Which biaxial strain in the (100) plane gives MgTiGeO5 (Amm2) a minimum direct gap of 4.50 eV, within 0.04 eV? Calculations with GLLB-SC, carried out in GPAW, settle this. Before these calculations, all structures had been relaxed with PBEsol. No settings other than 0, +1.5, +3 and +4.5 % can be run.

The initial run is made at +4.5 % and gives 4.28 eV. The first run used an extreme setting, and its value was too low. Only settings on one side therefore remain. The next run uses +3 %. It gives 4.49 eV. With 4.49 eV at +3 %, the target is met. The search ended after two runs.